# Which of the crystals of four elements has the wanted effective hole mass

From 10 crystals of four elements, find one with an effective hole mass of 0.365 mₑ, to within 0.020 mₑ. Candidates are calculated singly with vdW-DF-cx in SIESTA.

Known band gaps of the candidates, from earlier calculations, are listed below.

```
candidate     structure  band gap (eV)
GaBAsN            P-6m2           0.76
Al2GaInN4         P-42m           1.96
MgCdGe2P4           I-4           1.16
Li2TiWO6             R3           2.82
ZnCd3Te2Se2        Amm2           0.54
Na10In2Se3S5         P1           1.79
Mg2GaCuTe4        I-42m           0.89
Zn5TeSeS3        C222_1           1.38
Zn5TeSeS3          C222           1.36
Zn4TeSe2S          Pmm2           1.22
```

Since earlier results for crystals of four elements mostly pair a larger band gap with a larger effective hole mass, this trend directs the search.

The first candidate is Na10In2Se3S5, with an effective hole mass of 0.629 mₑ. Too high. Next is Zn5TeSeS3 (C222_1), chosen for its smaller band gap of 1.38 eV, and it gives 0.397 mₑ. Drawing a straight line through the last two results gives a band gap of about 1.32 eV for the target. Next, then, is Zn5TeSeS3 (C222) (1.36 eV), with 0.373 mₑ. This is the crystal that was looked for, so the search ends here.